Finding the biaxial strain in the (001) plane that gives Sr2TaAlO6 (P4/mmm) a target volume per atom

At what biaxial strain in the (001) plane does the volume per atom of Sr2TaAlO6 (P4/mmm) come to 12.542 Å³, within 0.010 Å³? To find out, we ran SevenNet-l3i5 calculations in SevenNet at several settings. The settings open to us are 0, +0.5, +1 and +1.5 %, and no runs are possible in between.

At 0 %, the first calculation yields 12.394 Å³. Our current value is too low. Physics points the way here: stretching a crystal usually gives it more volume. Following that, we moved to +0.5 % and obtained 12.466 Å³. The linear estimate from the last two runs is about +1.03 %. The closest setting we can use is +1 %, which yields 12.541 Å³. With that, the result sits within the tolerance of the target, and the search closes after three runs.